**Which of the single layers has the wanted ionisation energy**

Of 10 single layers, I want the one whose ionisation energy is 6.4 eV, within 0.1 eV. Calculations with PBEsol in SIESTA are done for one candidate at a time.

For each candidate, the table below lists the band gap from earlier calculations.

<table>
<tr><th>candidate</th><th>band gap (eV)</th></tr>
<tr><td>InS</td><td>1.96</td></tr>
<tr><td>SbPO4</td><td>3.96</td></tr>
<tr><td>InSe</td><td>1.65</td></tr>
<tr><td>Mo3Te2Se4</td><td>1.44</td></tr>
<tr><td>PdS2</td><td>1.28</td></tr>
<tr><td>InTe</td><td>1.64</td></tr>
<tr><td>ScSbTe3</td><td>0.41</td></tr>
<tr><td>PdTe2</td><td>1.26</td></tr>
<tr><td>Bi4Sb2Te7S2</td><td>0.72</td></tr>
<tr><td>ZrS2</td><td>1.00</td></tr>
</table>

For single layers, those whose band gap is larger have mostly had an ionisation energy that is higher as well, according to earlier results. That guides which candidate comes next.

First candidate: SbPO4, with an ionisation energy of 6.6 eV.

That is too high, so the next candidate should have a smaller band gap: InSe, with 1.65 eV. It gives 6.1 eV.

Since the value is too low, a larger band gap is needed. InS has 1.96 eV and gives 6.4 eV.

So this is the crystal that fits the target of 6.4 eV. The search ends after three runs.